TiTaAl3Co3 (Pmm2): finding the pressure that gives the wanted change in volume per atom

We calculate the change in volume per atom of TiTaAl3Co3 (Pmm2) with PBEsol in VASP 6.6.1 at several values of the pressure, and stop when it reaches −1.97 % within 0.20 %. We restrict the search to 1.5, 3, 4.5 and 6 GPa, since the setup allows runs at these settings only.

The first run, at 4.5 GPa, gives −2.44 %. Too low so far. To learn which way to go, we add a run at 3 GPa, which gives −1.66 %. No setting meets the tolerance. The neighbouring settings 3 GPa and 4.5 GPa bracket −1.97 %, and 3 GPa comes closest with −1.66 %. Interpolating linearly between them puts the target at about 3.6 GPa.